Which of these 9 crystals that contain arsenic has a density of 4.8 g/cm³, within 0.1 g/cm³? We calculate the density one candidate at a time with revTPSS in VASP. Here is the mean atomic mass of each candidate, which we already know:

| candidate | mean atomic mass (u) |
|---|---|
| CdSnAs2 (R-3m) | 95.24 |
| CdSnAs2 (I-42d) | 95.24 |
| GaAlAs2 (R3m) | 61.64 |
| GaIn2As3 (P3m1) | 87.35 |
| VAs2 (P6_222) | 66.93 |
| Al2In2SbAsP2 (Pm) | 67.78 |
| Al2AsP (R3m) | 39.96 |
| AlIn3SbAsP2 (Pm) | 78.76 |
| Nb2Fe2SbAs (P-4m2) | 82.36 |

Previous calculations on crystals that contain arsenic show a pattern: where the mean atomic mass is higher, the density is mostly higher as well. This steers our choice.

1. The first candidate is CdSnAs2 (R-3m), and it gives 7.0 g/cm³.
2. That is too high, so we moved to a crystal with a lower mean atomic mass: Al2In2SbAsP2, at 67.78 u. It gives 4.4 g/cm³.
3. Since we fell short, the next candidate is AlIn3SbAsP2, whose mean atomic mass is higher at 78.76 u. It comes out at 4.8 g/cm³.

This crystal meets the target of 4.8 g/cm³, which completes the search.